### A screen of crystals that contain nitrogen for a desired minimum direct gap

Calculations with LDA in GPAW 26.7.0 are used to search 17 crystals that contain nitrogen for one whose minimum direct gap comes to 5.04 eV, allowing a deviation of 0.20 eV, with one candidate calculated at a time. As a starting point, the table below collects the mean nearest-neighbour distance of each candidate, as obtained in earlier calculations.

```
candidate,structure,mean nearest-neighbour distance (Å)
AlGa5N6,P31m,1.92
In3BN4,P3m1,1.91
B3PN2,R32,1.52
Y2ScAlN4,P-42m,2.03
Si3Ge3N8,Imm2,1.85
GaAl3N4,P3m1,1.89
Sc3AlIn2N6,C2/m,2.15
Hf3Ge3N8,P-6,1.89
BN,wurtzite,1.55
YScInN3,Imm2,2.26
ZnGa6SiN8,Pm,1.89
CaTaNO2,P4/mmm,2.13
MgSiN2,Pna2_1,1.82
CaCN2,R-3m,1.52
NaNbN2,R-3m,2.17
Si2N2O,Cmc2_1,1.67
YScBN3,Imm2,1.90
```

The choice of candidates is guided by earlier results for crystals that contain nitrogen, in which the minimum direct gap is mostly smaller where the mean nearest-neighbour distance is larger.

1. Starting with Y2ScAlN4, the calculation gives a minimum direct gap of 0.88 eV.
2. The result is too low, so a candidate with a smaller mean nearest-neighbour distance is needed, and BN, at 1.55 Å, gives 8.30 eV.
3. Drawing a straight line through the two most recent results places the target near a mean nearest-neighbour distance of 1.76 Å, so MgSiN2, the closest of those left at 1.82 Å, is calculated next and yields 4.78 eV.
4. The result lies below the target, so the next candidate should have a smaller mean nearest-neighbour distance. This is Si2N2O, whose mean nearest-neighbour distance is 1.67 Å, and it yields 4.99 eV.

This is accordingly the crystal that the search set out to find.